We wish to know the pressure at which the minimum optical phonon frequency of LiSiBO4 (I-4) comes to 282.6 cm⁻¹, give or take 1.0 cm⁻¹. Calculations with PBEsol, carried out in VASP, will settle the question. We are restricted to the settings 0, 5, 10 and 15 GPa, since runs are possible at these and at no others.

The opening run is made at 0 GPa, and it returns 259.8 cm⁻¹.

With the first run made at a limit of the range and its value too low, settings on only one side are left for consideration. 5 GPa is selected next. The result is 270.3 cm⁻¹.

The straight line through the last pair of points crosses the target at about 10.9 GPa, so the next run is at 10 GPa, the nearest setting. It yields 277.7 cm⁻¹.

A linear estimate from the last two runs puts the target at roughly 13.3 GPa. The nearest setting we can use is 15 GPa, and there the result is 283.2 cm⁻¹.

We are within the tolerance, so the search is complete.

For reference, the following table gathers every run made in this exercise, in the order performed.

\begin{tabular}{lr}
\hline
pressure (GPa) & min. optical phonon at Γ (cm⁻¹) \\
\hline
0 & 259.8 \\
5 & 270.3 \\
10 & 277.7 \\
15 & 283.2 \\
\hline
\end{tabular}